Crystals that contain phosphorus screened by effective electron mass

Here the question is which of 14 crystals that contain phosphorus reaches an effective electron mass of 0.651 mₑ, give or take 0.020 mₑ. The effective electron mass is computed for one candidate at a time, with PBE in FLEUR MaX-R8.1. All calculations start from structures previously relaxed with PBEsol.

The minimum direct gap of each candidate is known from earlier calculations and is listed in the table below.

```
candidate,structure,minimum direct gap (eV)
YGaP2,P3m1,1.2
GaBSbP,P3m1,0.9
SrIn2P2,P6_3/mmc,0.4
Li3P,P6/mmm,1.6
AlB2PN2,I-4m2,1.2
Li2SbPO6,R-3,2.4
LiCdP,half-Heusler,0.7
GaP,zinc blende,1.9
RuP2,Pnnm,1.0
KSrIn3P4,P-43m,0.4
SrZn2P2,P-3m1,1.0
BP,wurtzite,2.7
Al3Sb2P,I-4m2,0.9
GaBP2,P3m1,1.0
```

For crystals that contain phosphorus, earlier results suggest that the effective electron mass is mostly larger where the minimum direct gap is larger. We use this as a guide.

1. We start with KSrIn3P4, which gives 0.082 mₑ.
2. The result lies below the target, so we pick Li2SbPO6, whose minimum direct gap of 2.4 eV is larger. Its result is 0.632 mₑ.

This crystal meets the target within the tolerance, and no further candidates need to be checked.